### Screening crystals that contain ruthenium by density

This part records a search among 11 crystals that contain ruthenium for a density of 10.9 g/cm³, within 0.3 g/cm³. Each candidate was calculated on its own with PBE in the unnamed plane-wave code. I already had the mean atomic mass of each candidate. The list follows.

```
candidate    structure  mean atomic mass (u)
Ru2Sn           I4/mmm                106.95
Ta5Ru            P-6m2                167.64
KRu          CsCl type                 70.08
RuC2            I4/mmm                 41.70
Cs2ScRuC6N6      Fm-3m                 35.50
Cu6Ru            Fm-3m                 68.91
KRu4O            F-43m                 76.56
Hg2Ru2O7         Fd-3m                 65.03
Mn2RuSe4         P-4m2                 75.26
Ru4B            P6/mmm                 83.02
RuO2            rutile                 44.36
```

The choice of candidates follows earlier results for crystals that contain ruthenium: there, those whose mean atomic mass is higher mostly have a density that is higher as well. First I calculated Hg2Ru2O7 and got 8.7 g/cm³. The value lies below the target, so I went on to KRu4O, whose mean atomic mass is higher (76.56 u). It gave 7.6 g/cm³. Here KRu4O went the wrong way, contrary to the rule of thumb. Clearly more than the mean atomic mass matters, and I went on from there. Since the result was too low, the next candidate needed a higher mean atomic mass. I chose Ru4B, with 83.02 u, and got 7.8 g/cm³. The result was below the target, so the next run was Ru2Sn, with its higher mean atomic mass of 106.95 u. It gave 11.0 g/cm³. Since this result is within the tolerance, I stopped here. This is the crystal the search was for.